Which of 14 crystals that contain sulfur has a band gap of 1.615 eV, within 0.100 eV? Band gap is calculated one candidate at a time with PBE in PySCF. Structures were relaxed beforehand with PBEsol.

Each candidate with its known mean atomic mass:

| candidate | structure | mean atomic mass (u) |
|---|---|---|
| Ag2GePbS4 | Aem2 | 77.98 |
| SrHf2PbS6 | Amm2 | 84.42 |
| Hg4SeS3 | P-43m | 122.19 |
| Cd5Se4S | R3m | 91.00 |
| KLiS2 | P6_3/mmc | 27.54 |
| PdSeS | P2_1/c | 72.48 |
| Pb6Te2Se3S | P3m1 | 147.28 |
| GdS | rock salt | 94.66 |
| SrS | rock salt | 59.84 |
| NaS | P6_3/mmc | 27.52 |
| Li5PS4Cl2 | Amm2 | 22.07 |
| TaNbPb2S4 | P-6m2 | 102.06 |
| WS2 | Pnma | 82.65 |
| Li2S | antifluorite | 15.31 |

Earlier results for crystals that contain sulfur show that those with a higher mean atomic mass mostly have a smaller band gap. This guides the choice.

Run 1 is KLiS2, with band gap at 0.803 eV.

That is too low, so the next candidate has a lower mean atomic mass: Li2S, with 15.31 u. It gives 3.736 eV.

The last two results, joined by a straight line, reach the target at a mean atomic mass of approximately 24.15 u. The next candidate is therefore Li5PS4Cl2 (22.07 u), giving 2.647 eV.

The result is too high, so NaS follows, its mean atomic mass higher at 27.52 u. Result 1.242 eV.

The search ended without a match after four runs. From the results so far and the search rule, the wanted crystal should have a mean atomic mass between 22.07 u and 27.52 u, but no untried candidate falls in that range. The closest result was that of NaS, at 1.242 eV.